Question: which of the 12 crystals that contain sulfur has an effective hole mass of 0.58 mₑ, within 0.04 mₑ? The effective hole mass is calculated with r2SCAN in VASP, one candidate at a time. For each candidate, the band gap is already available from earlier calculations:

| candidate | band gap (eV) |
|---|---|
| Ag3SCl (R3) | 0.976 |
| Zn2Ag4Si2S5O3 (P1) | 1.328 |
| GaCuS2 (I-42d) | 1.256 |
| Y2CdS4 (spinel) | 1.581 |
| Y2Tl2S3O (Pm) | 1.701 |
| MnCu2GeS4 (Pmn2_1) | 0.779 |
| Zn2CdHg3S6 (P3m1) | 0.598 |
| Mg3Hg3SeS5 (P3m1) | 0.493 |
| LuAlGa2S6 (R3) | 1.578 |
| Cd12TeSe2S9 (P31m) | 0.942 |
| Zn3Pb3Te5S (P3m1) | 0.957 |
| SnSeS (I2_12_12_1) | 2.005 |

For crystals that contain sulfur, earlier results indicate that band gap and effective hole mass mostly rise together: a larger band gap usually means a larger effective hole mass. The next candidate is picked on this basis.

First, Zn2CdHg3S6. Result: 0.29 mₑ.

Too low. Next candidate, larger in band gap: MnCu2GeS4 (0.779 eV), with 0.49 mₑ.

The last two results, joined by a straight line, place the target near a band gap of 0.860 eV. Cd12TeSe2S9, with 0.942 eV, comes nearest and gives 0.38 mₑ.

Result for Cd12TeSe2S9: further from the target, against expectation from band gap. The search continues nonetheless. Since the last result is too low, the next candidate has a larger band gap: GaCuS2, at 1.256 eV, giving 0.46 mₑ.

Linear estimate from the last two results: band gap about 1.727 eV. Closest remaining candidate: Y2Tl2S3O, at 1.701 eV. Result: 0.45 mₑ.

The result for Y2Tl2S3O moved away from the target, against the rule of thumb. So band gap is not all that counts. The search continues. Since the last result is too low, the next candidate has a larger band gap: SnSeS, at 2.005 eV, giving 0.60 mₑ.

This meets the target of 0.58 mₑ, so the search ends with this crystal.